Question: at which share of Sc replaced by Al does the band gap of Sc3InN4 (R-3m) reach 0.59 eV, within 0.10 eV? Calculations with LDA in SIESTA are used to answer it. All geometries come from an earlier relaxation with PBEsol. Only the following settings can be checked: 0, 33.3, 66.7, 83.3 and 100 %.

Run 1 was made at 83.3 % and gave 2.05 eV. A second point is needed to find the direction, as the value is too high. At 33.3 % it is 0.83 eV. The trend is right but the step was too small, so 0 % was tried next, giving 0.55 eV. That is within tolerance of the target, so the search stops here. For reference, interpolation gives about 4.8 % as the setting for exactly 0.59 eV.